## Finding the biaxial strain in the (001) plane that sets the mean nearest-neighbour distance of Si7Sn (Pm)

Which biaxial strain in the (001) plane brings the mean nearest-neighbour distance of Si7Sn (Pm) to 2.368 Å? We accept results within 0.001 Å. Each run is done with VASP at the PBEsol level. Runs can be done at -1, -0.5, 0, +0.5 and +1 % and nowhere else. Any answer has to come from one of these settings.

The first run, at -1 %, gives 2.362 Å. So far the result is too low. From physics, stretching a crystal usually moves its atoms apart. The next setting is chosen on the side this points to. 0 % gives 2.374 Å. From a linear estimate, the target lies at about -0.50 %. We pick -0.5 %, the nearest available setting, and get 2.368 Å. The result falls within the tolerance. The search is done, with three runs in total.